The biaxial strain in the (001) plane required for Si2GeSn3N8 (Pm) to have a density of 5.100 g/cm³, within a tolerance of 0.008 g/cm³, is found through a series of PBEsol calculations in VASP 6.6.1. Runs can be carried out at 0, +1, +2 and +3 %, and at no other setting.

The first run, at 0 %, gives 5.265 g/cm³. It is known that stretching a crystal usually lowers its density. As the result so far is too high, the search moves to +2 %, where the value is 5.151 g/cm³. A linear estimate from the last two results places the target near +2.9 %. The closest setting available, +3 %, yields 5.098 g/cm³. The result therefore matches the target of 5.100 g/cm³ within the tolerance, and no further runs are needed.

The following table gives all runs in the order in which they were carried out.

| strain (%) | density (g/cm³) |
|---|---|
| 0 | 5.265 |
| 2 | 5.151 |
| 3 | 5.098 |